At which biaxial strain in the (100) plane does the in-plane stress of SrCaGa2H2F8 (I4/mmm) come to -1.68 GPa, within 0.30 GPa? This question is addressed by PBEsol calculations performed with VASP. The search is restricted to the discrete settings -2, -1, +1 and +2 %.

A first run is performed at +2 % and gives 2.67 GPa. The present value is too high. Because more stretching needs more tensile stress, the appropriate next setting is -1 %, and this yields -1.76 GPa. This value meets the target within the tolerance, and no further calculations are required.